## The maximum zone-centre phonon frequency without LO shift of crystals of space group F-43m that contain cobalt and the search for a set value

Which of 8 crystals of space group F-43m that contain cobalt has a maximum zone-centre phonon frequency without LO shift of 220.81 cm⁻¹, within 6.00 cm⁻¹? We calculate the maximum zone-centre phonon frequency without LO shift with SevenNet-l3i5 in SevenNet 0.13.0, one candidate at a time.

Earlier calculations give the mean nearest-neighbour distance of each candidate:

| candidate | mean nearest-neighbour distance (Å) |
|---|---|
| NbMnTlCo | 2.70 |
| MnCoNiSi | 2.45 |
| MnCoNiPb | 2.65 |
| NbMnInCo | 2.68 |
| CoNi2Ru | 2.47 |
| CoNi2Mo | 2.50 |
| HfCo4Mo | 2.52 |
| TiCo4Mo | 2.48 |

Among crystals of space group F-43m that contain cobalt, earlier results link mean nearest-neighbour distance and maximum zone-centre phonon frequency without LO shift: those with a larger mean nearest-neighbour distance mostly have a lower maximum zone-centre phonon frequency without LO shift. This helps us pick. The first candidate is MnCoNiSi. Its maximum zone-centre phonon frequency without LO shift comes out at 287.75 cm⁻¹. This is too high. So the next crystal should have a larger mean nearest-neighbour distance. We take HfCo4Mo, with mean nearest-neighbour distance 2.52 Å. It gives 344.22 cm⁻¹. The result for HfCo4Mo moved away from the target. This goes against the rule of thumb. So mean nearest-neighbour distance is not all that counts. The search goes on. Since the result is too high, we choose a crystal with a larger mean nearest-neighbour distance. This is NbMnInCo, at 2.68 Å. Its result is 219.70 cm⁻¹. This crystal meets the target of 220.81 cm⁻¹. The search ends after three runs.